For SrHfBi2Sb4 (P4/mmm), which pressure gives a volume per atom of 27.8 Å³, within 0.1 Å³? We answer this with calculations in MACE 0.3.16, using MACE-MPA-0. Calculations can be run only at the following settings: 0, 1, 2, 3 and 4 GPa.

At 0 GPa, the starting point, the result is 28.1 Å³.

The current value is too high. It is known that pressure lowers the volume per atom, so the appropriate next step is 1 GPa, for which the value is 27.6 Å³. The target of 27.8 Å³ lies between the results for 0 GPa and 1 GPa, which are neighbouring settings, yet neither result falls within the tolerance. The closer of the two is 1 GPa, with 27.6 Å³. A straight line between the two results reaches the target at about 0.6 GPa.